Determination of the share of Ag replaced by Au at which Ag (fcc) attains a target density

The aim was to find the share of Ag replaced by Au for which the density of Ag (fcc) equals 11.4 g/cm³ to within 0.4 g/cm³. To this end, LDA calculations were run with VASP 6.6.1. The accessible settings are restricted to 0, 25, 50, 75 and 100 %, and no runs are possible at any other value.

The starting point was 50 %, for which 15.5 g/cm³ was found.

With the value above the target and only one run available, a second point was required. At 75 %, 17.6 g/cm³ was obtained.

A linear estimate from the two most recent runs gives about 1 %. Since 0 % is the nearest available setting, it was used. The result was 11.2 g/cm³.

With 11.2 g/cm³ at 0 %, the target of 11.4 g/cm³ is met. The search required three runs.